# Which of the oxygen vacancies in crystals that contain oxygen has the desired defect formation energy?

The aim was to find, among 9 oxygen vacancies in crystals that contain oxygen, a crystal whose defect formation energy is 5.9 eV to within 0.1 eV. Each candidate was calculated separately using LDA in GPAW. The table below gives the maximum shift of a host atom of the candidates, taken from earlier calculations.

```
candidate,crystal structure,defect,max. shift of a host atom (Å)
Zr3NbO8,Pmm2,"O vacancy (site 2 of 6), cell of 23 atoms",0.31
TiNbO4,Cmmm,"O vacancy (next to 2 Nb and 1 Ti), cell of 23 atoms",0.20
ZrHfO4,P-4m2,"O vacancy (site 2 of 2), −0.75% biaxial strain in the (001) plane, cell of 23 atoms",0.08
GeO2,P3_221,"O vacancy, cell of 26 atoms",0.34
SiGeO4,P2_1,"O vacancy (site 4 of 4), cell of 23 atoms",0.48
Ba3SrTa2O9,P-3m1,"O vacancy (6-fold site), cell of 29 atoms",0.18
Mg2ZnO3,P-3m1,"O vacancy (next to 3 Mg and 3 Zn), +1.2% biaxial strain in the (0001) plane, cell of 23 atoms",0.14
BaSrTi2O6,Cm,"O vacancy (site 3 of 4), cell of 29 atoms",0.14
KLaTi2O6,P4/mmm,"O vacancy (site 3 of 3), cell of 39 atoms",0.22
```

Earlier results for oxygen vacancies in crystals that contain oxygen show that those with a larger maximum shift of a host atom mostly have a lower defect formation energy, and this is used to guide the choice of candidates.

The calculation for the O vacancy in Ba3SrTa2O9, the first candidate, gives 6.6 eV. Since the result is above the target, I chose a crystal with a larger maximum shift of a host atom, namely the O vacancy in KLaTi2O6 (0.22 Å), which gave 6.2 eV. That is too high, so the next candidate should have a larger maximum shift of a host atom: the O vacancy in Zr3NbO8, at 0.31 Å. It gave 5.8 eV. The result agrees with 5.9 eV, which identifies this crystal as the one sought.